Screening crystals that contain barium by formation energy

The search covers 11 crystals that contain barium and looks for a formation energy of -0.456 eV/atom ± 0.100 eV/atom. Each candidate gets its own PBEsol calculation in VASP 6.6.1.

From earlier calculations, the candidates have the following volumes per atom:

```
candidate               volume per atom (Å³)
Ba2Ca2ZnPd3O8 (P4/mmm)                 15.37
Ba2InSbTe5 (Cmc2_1)                    35.10
BaAl9FeNi (P-6m2)                      17.71
BaSrAsCl (P4/mmm)                      31.87
BaCa2PbBiSbS (I4mm)                    32.95
BaZnCd2O4 (P4/mmm)                     15.13
Ba3PbO4 (Amm2)                         20.02
Ba2Ag2AsP (P-6m2)                      26.17
Ba2SrZr3O9 (Pmm2)                      14.47
BaLiTiNbO6 (F-43m)                     12.29
Ba2Hg (I4/mmm)                         42.38
```

The choice follows a trend seen in earlier results for crystals that contain barium. Those with a larger volume per atom mostly have a higher formation energy.

For Ba2Ca2ZnPd3O8, the first candidate, the calculation gives -1.735 eV/atom. The result falls short of the target. We move to a larger volume per atom and pick Ba2Ag2AsP (26.17 Å³), which gives -0.763 eV/atom. By a straight line through the last two results, the target lies near a volume per atom of 29.58 Å³. Closest among those left is BaSrAsCl with 31.87 Å³, and it gives -1.650 eV/atom. The result for BaSrAsCl moves away from the target, against the rule of thumb, so the volume per atom does not decide everything. Since the value is too low, we choose Ba2Hg, whose volume per atom is larger at 42.38 Å³. Its result is -0.422 eV/atom. That is within the tolerance, so this crystal is the one sought. The search stops here.